# Searching among crystals of space group I-4m2 for a target minimum direct gap

The question here is which of 15 crystals of space group I-4m2 has a minimum direct gap of 1.538 eV, within 0.100 eV. The minimum direct gap is calculated for one candidate at a time with PBEsol+D3(BJ) in SIESTA 5.4.2.

For each candidate, the volume per atom is already known from earlier calculations and is given in the following table.

```
candidate   volume per atom (Å³)
Mg5SeS4                   23.064
SiO2                      21.042
In5As2P3                  26.215
MgCd4Se5                  27.502
Al2InN3                   11.872
AlGa2SbAs2                24.420
Zn4CdSe3S2                22.041
AlIn2Sb3                  32.091
Al2GaN3                   10.671
Al3Ga2P5                  20.168
ZnCd4Se5                  26.731
Mg4CdSe3S2                24.890
Al4GaAs3N2                17.030
Al4GaAs3P2                21.672
Ga5As2P3                  20.941
```

As earlier results for crystals of space group I-4m2 show, those with a larger volume per atom tend to have a smaller minimum direct gap, which serves as a guide in choosing candidates.

For ZnCd4Se5, the first candidate, the minimum direct gap comes out as 0.770 eV.

To bring the value up, the next candidate is AlGa2SbAs2, whose volume per atom is smaller at 24.420 Å³. The result is 0.422 eV.

The result for AlGa2SbAs2 moved away from the target, against the rule of thumb, so volume per atom is not all that counts. The search continues. Next comes Al3Ga2P5, chosen for its smaller volume per atom of 20.168 Å³ because the last result was too low, and it yields 1.503 eV.

This crystal is therefore the one that was sought.